Which of these 10 crystals that contain sulfur has a minimum direct gap of 3.36 eV, within 0.10 eV? The minimum direct gap is calculated with revPBE in Elk, one candidate at a time. These calculations start from structures that were relaxed with PBEsol beforehand. We already have the mean atomic mass for all candidates, as shown here:

| candidate | structure | mean atomic mass (u) |
|---|---|---|
| SrMgS2 | R-3m | 44 |
| MgSnSeS | R3m | 64 |
| MgZnSeS | R3m | 50 |
| BaMgS2 | R-3m | 56 |
| MgPb2SeS2 | P-3m1 | 97 |
| TlBiS2 | R-3m | 119 |
| MgCd2SeS2 | P3m1 | 65 |
| CaMgS2 | R-3m | 32 |
| Cs2S | P6_3/mmc | 99 |
| CdPb2SeS2 | P-3m1 | 112 |

Since earlier results for crystals that contain sulfur show a higher mean atomic mass mostly going with a smaller minimum direct gap, the search follows that pattern when choosing candidates. The first candidate is TlBiS2, with a minimum direct gap of 0.31 eV. Too low. We move to a lower mean atomic mass and try SrMgS2 (44 u), which gives 3.35 eV. That fits, so the search stops with this crystal.